Our goal here: a band gap of 2.355 eV for AlGaIn2N4 (Pm), within 0.020 eV, by choosing the right biaxial strain in the (010) plane. All runs are done with PBE0@PBE in GPAW. Structure relaxation was done beforehand, using PBE. You can pick from 0, +1, +2 and +3 %, and no other settings are possible for the runs.

The first setting is 0 %, which gives 2.506 eV. The first run used the setting at one end of the range, and its result was already too high. That leaves only the settings on one side, so the next run uses +2 %, which gives 2.207 eV.

A linear estimate from the last two runs points to about +1.0 %. We take +1 %, the closest available setting, and get 2.360 eV. This value is close enough to the target, and we stop after three runs.